## Selecting from crystals that contain aluminium by volume per atom

This entry identifies which of 14 crystals that contain aluminium has a volume per atom of 11.4 Å³, within 0.6 Å³. It calculates the volume per atom for one candidate at a time with PBE+D3(BJ) in Quantum ESPRESSO 7.5.

Below, the table shows the mean atomic mass of each candidate, available beforehand.

\begin{tabular}{lrr}
\hline
candidate & structure & mean atomic mass (u) \\
\hline
AlPN2 & P-6m2 & 21 \\
AlB2P3 & P-3m1 & 24 \\
AlGaSbAs & P3m1 & 73 \\
Al2SbP & R-3m & 52 \\
AlB2As3 & P-3m1 & 46 \\
Al2GaIn3Se6 & Cm & 78 \\
AlP & zinc blende & 29 \\
NaAlTe2 & Amm2 & 76 \\
Al4Se3S & Pm & 47 \\
Al3B5N8 & Pm & 15 \\
Al2CO & R3m & 20 \\
Al5InN6 & P31m & 28 \\
AlB5N6 & P-62m & 14 \\
Al2BAsN4 & Cm & 24 \\
\hline
\end{tabular}

The search relies on a trend from earlier results for crystals that contain aluminium: where the mean atomic mass is higher, the volume per atom is mostly larger as well.

1. The first candidate is AlGaSbAs. Its volume per atom is 25.7 Å³.
2. That is too high, so the next candidate has a lower mean atomic mass: AlPN2, with a mean atomic mass of 21 u. It gives 12.2 Å³.
3. The last two results, joined by a straight line, point to a mean atomic mass of about 18 u. Al2CO (20 u) lies nearest and gives 11.4 Å³.

This crystal meets the target of 11.4 Å³, so no further candidate follows.